Among 10 crystals with the rock-salt structure, a crystal with a lattice parameter a of 5.0197 Å within 0.0600 Å is sought. The lattice parameter a is calculated for one candidate at a time, with LDA in GPAW. Known values of mean atomic mass for all candidates are given in the following table.

| candidate | mean atomic mass (u) |
|---|---|
| ZrB | 51 |
| CdS | 72 |
| BaTe | 132 |
| TiB | 29 |
| YZn | 77 |
| NbP | 62 |
| HgTe | 164 |
| NbC | 52 |
| AsTe | 101 |
| WN | 99 |

A trend is known from earlier results for crystals with the rock-salt structure: a higher mean atomic mass mostly goes with a larger lattice parameter a. It is applied here to guide the choice.

Calculation of the first candidate, ZrB, yields 4.8253 Å. With the result too low, NbP is calculated next, as its mean atomic mass of 62 u is higher. The value obtained is 4.9892 Å. This result is close enough to 5.0197 Å, and the crystal is taken as the one sought. In total, two runs were made.